Target minimum direct gap for Sc2GaIn2N5 (R3m): search over biaxial strain in the (0001) plane

Using VASP with TPSS, we vary the biaxial strain in the (0001) plane for Sc2GaIn2N5 (R3m) until its minimum direct gap comes to 1.966 eV, within 0.006 eV. The crystal structures had been relaxed with LDA before these calculations. Runs are possible only at -0.75, 0, +0.75 and +1.5 %, so the answer is limited to these settings.

A first run at +1.5 % yields 1.917 eV. Run one was made at the edge of the available settings. Its value was too low, which leaves settings on one side only. Setting 0 % comes next and gives 2.006 eV.

A straight line through the last two runs reaches the target at about +0.67 %. The nearest available setting is +0.75 %, which gives 1.966 eV. This is within the tolerance, so the search stops here.